# Screening crystals that contain iron for a chosen Debye temperature

The question in this part is which of 10 crystals that contain iron has a Debye temperature of 439 K, within 4 K, where the Debye temperature is calculated for one candidate at a time with SevenNet-l3i5 in SevenNet.

The volume per atom of each candidate is already known from earlier calculations and is listed in the table below.

| candidate | structure | volume per atom (Å³) |
|---|---|---|
| Fe2Re | P6_3/mmc | 11.76 |
| MnFe2Co5Pt4 | Pmmm | 12.67 |
| FeCo6RuSi8 | R3 | 11.23 |
| La2FeSiO6 | P-1 | 11.65 |
| FeTeS | Pmn2_1 | 16.97 |
| Fe3Ni8Au | Pmmm | 11.71 |
| VAlFe2 | Heusler | 11.62 |
| FeNi2Pt | P-6m2 | 12.59 |
| Fe7Cu | Fm-3m | 11.94 |
| Fe2CoNi | I4/mmm | 10.90 |

The choice of candidates was guided by earlier results for crystals that contain iron, which show that those with a larger volume per atom mostly have a lower Debye temperature. The search begins with Fe3Ni8Au, for which the calculation gives 383 K. As this is too low, a crystal with a smaller volume per atom was needed, so Fe2CoNi (volume per atom of 10.90 Å³) came next and gave 436 K. Since this result lies within the tolerance, this crystal is the one being looked for, and the search was complete after two runs.